Finding the pressure that gives TaNb3As2N2 (Cm) a set mean nearest-neighbour distance

At which pressure does the mean nearest-neighbour distance of TaNb3As2N2 (Cm) come to 2.354 Å, within 0.001 Å? We find out with PET-OMat-S in UPET. Only a fixed set of settings is available: 0, 1.5, 3 and 4.5 GPa.

Run one uses 0 GPa and yields 2.363 Å. Our current result is too high. Because pressure usually brings the atoms closer together, we choose 1.5 GPa next. That run gives 2.359 Å. The last two runs give a linear estimate of about 3.4 GPa. We choose 3 GPa, the closest setting, and find 2.354 Å. This is close enough. We end the search here.